Search over 11 crystals of space group P3m1 that contain selenium for a lattice parameter a of 4.1689 Å, to within 0.0200 Å. Calculations: PBE in the unnamed code, one crystal at a time.

Before starting, the mean atomic mass of each crystal is available, as follows.

<table>
<tr><th>candidate</th><th>mean atomic mass (u)</th></tr>
<tr><td>MgCdSeS</td><td>61.9</td></tr>
<tr><td>BeCdTeSe</td><td>82.0</td></tr>
<tr><td>MgZn2Se3</td><td>65.3</td></tr>
<tr><td>ZnCd5SeS5</td><td>72.2</td></tr>
<tr><td>MgZnSeS</td><td>50.2</td></tr>
<tr><td>Zn5CdSe6</td><td>76.1</td></tr>
<tr><td>Mg3HgSeS3</td><td>56.1</td></tr>
<tr><td>MgHgTeSe</td><td>107.9</td></tr>
<tr><td>MgPbSe2</td><td>97.4</td></tr>
<tr><td>HgPbTeSe</td><td>153.6</td></tr>
<tr><td>Mg2Cd4Se5S</td><td>77.1</td></tr>
</table>

Within crystals of space group P3m1 that contain selenium, earlier results suggest that a higher mean atomic mass mostly means a larger lattice parameter a. Candidates picked with that in mind.

Started with Zn5CdSe6. Its lattice parameter a comes out at 4.0952 Å. Since the last result is too low, tried BeCdTeSe (a higher mean atomic mass, 82.0 u) and got 4.1632 Å. This crystal meets the target of 4.1689 Å. Search ended after two runs.